# Search among sheets that contain phosphorus for a given minimum direct gap

Using rVV10 in the unnamed code, the minimum direct gap is calculated for candidates from 10 sheets that contain phosphorus in turn until one lies within 0.04 eV of 1.24 eV. The table lists the mean nearest-neighbour distance of each candidate, taken from earlier calculations.

| candidate | form | mean nearest-neighbour distance (Å) |
|---|---|---|
| MgPSe3 | 2 layers | 2.3443 |
| Sn2AsPCl2 | single layer | 2.4442 |
| ZrTiP2Cl2 | 2 layers | 2.5083 |
| AgBP2S6 | single layer | 2.0593 |
| SiP | 3 layers | 2.2920 |
| BP | 3 layers | 1.8581 |
| AlB3P4 | 2 layers | 1.9377 |
| Cd2AsPSe6 | single layer | 2.4101 |
| GaAsP2Se6 | 2 layers | 2.3837 |
| Ge3As2P | single layer | 2.4391 |

Earlier results for sheets that contain phosphorus show that those with a larger mean nearest-neighbour distance mostly have a larger minimum direct gap. This guides the choice of the next candidate. The search starts with MgPSe3, which gives 1.92 eV. The result is too high, so the next candidate has a smaller mean nearest-neighbour distance: AgBP2S6, at 2.0593 Å. It gives 1.24 eV. With this result the target of 1.24 eV is met, and the search stops after two runs.